The question was which of 10 crystals that contain niobium comes to a Young's modulus of 96.1 GPa, within 8.0 GPa. I calculated the Young's modulus one candidate at a time with MACE-MPA-0 in MACE.

For each candidate, the volume per atom is known from earlier calculations. Here they are:

| candidate | structure | volume per atom (Å³) |
|---|---|---|
| NbMnP2 | P-3m1 | 14.24 |
| Ti2NbCN2 | P3m1 | 10.17 |
| Nb2FeRu | P4/mmm | 15.35 |
| NbCo2MoSi2 | Pmn2_1 | 12.91 |
| TaNb2AlCo8 | R3m | 12.50 |
| Ti2TaNbO8 | C2/m | 11.48 |
| NbAlO4 | C2/m | 12.31 |
| Na2TaNbO6 | P4mm | 12.90 |
| BaNbSbO6 | P312 | 16.51 |
| Li2NbOsS6 | R-3 | 17.91 |

Since earlier results for crystals that contain niobium show that a larger volume per atom mostly comes with a lower Young's modulus, I let this guide the choice.

1. For TaNb2AlCo8, the first one I calculated, the result was 191.0 GPa.
2. That is too high, so next I took a crystal with a larger volume per atom: NbMnP2, whose volume per atom is 14.24 Å³. It gave 229.6 GPa.
3. The rule of thumb failed for NbMnP2, whose result lay further from the target, so the volume per atom alone does not settle it. The search continued from that point. Being too high, the result pointed to a crystal with a larger volume per atom. That was Li2NbOsS6, at 17.91 Å³, with a result of 66.4 GPa.
4. From a straight line through the last two results I estimated a volume per atom of about 17.24 Å³, and BaNbSbO6, at 16.51 Å³, was the closest one still untried. Its result was 92.9 GPa.

This is therefore the crystal the search was meant to find, reached after four runs.